We go through 10 crystals of space group C2/m one at a time, computing the band gap with PBEsol in SIESTA, until one lands within 0.040 eV of 0.901 eV.

Below, the table gives each candidate with its mean nearest-neighbour distance from earlier calculations.

| candidate | mean nearest-neighbour distance (Å) |
|---|---|
| Li4GaIn2As | 2.7377 |
| Na2LiRh3O6 | 2.1170 |
| NbVW2 | 2.6806 |
| Hf3N4 | 2.1394 |
| Ba2PbBiS6 | 2.7656 |
| YIn2Cu3O6 | 1.9248 |
| Sr4ScNbSe8 | 2.7060 |
| SnO2 | 2.0265 |
| Mn2CrSe3 | 2.5993 |
| In4SiO8 | 1.9824 |

Among crystals of space group C2/m, a larger mean nearest-neighbour distance mostly goes with a smaller band gap, according to earlier results. The search uses this to pick candidates.

Starting candidate Mn2CrSe3. Result: 0.000 eV. Below target, so a smaller mean nearest-neighbour distance is next: In4SiO8 (1.9824 Å) gives 0.923 eV. The result meets the target of 0.901 eV, so this crystal is the answer.